### A crystal with a target surface energy among films that contain indium

I searched 11 films that contain indium for a surface energy of 0.23 J/m², with a tolerance of 0.04 J/m², calculating one candidate at a time with MACE-MPA-0 in MACE.

Here is the mean nearest-neighbour distance for each candidate, taken from earlier calculations:

| candidate | crystal structure | film | mean nearest-neighbour distance (Å) |
|---|---|---|---|
| LuYInNi2(010) | Amm2 | 5.7 Å | 2.61 |
| YSc2In2N5(100) | C2/m | 4.7 Å | 2.14 |
| NaInSe2(11-20) | R-3m | 7.9 Å | 2.72 |
| Ga2InSbP2(100) | I-4m2 | 6.2 Å | 2.46 |
| In2Te2S(010) | Cm | 8.5 Å | 2.61 |
| In3SbAsP(010) | Cm | 8.9 Å | 2.61 |
| MgGaInO4(11-20) | R3m | 5.0 Å | 1.97 |
| AlInCO(11-20) | P3m1 | 6.9 Å | 1.93 |
| GaIn2Sb2As(010) | Cm | 9.0 Å | 2.61 |
| GaInSb2(010) | Cm | 11.6 Å | 2.92 |
| Ga2InP3(010) | Imm2 | 11.8 Å | 2.40 |

Among films that contain indium, a larger mean nearest-neighbour distance has mostly gone with a lower surface energy in earlier results. I relied on that when picking candidates.

First I calculated LuYInNi2(010) and got 1.19 J/m².

This is too high, so a crystal with a larger mean nearest-neighbour distance is next: GaInSb2(010), with 2.92 Å. It gives 0.27 J/m².

So this is the crystal I was looking for.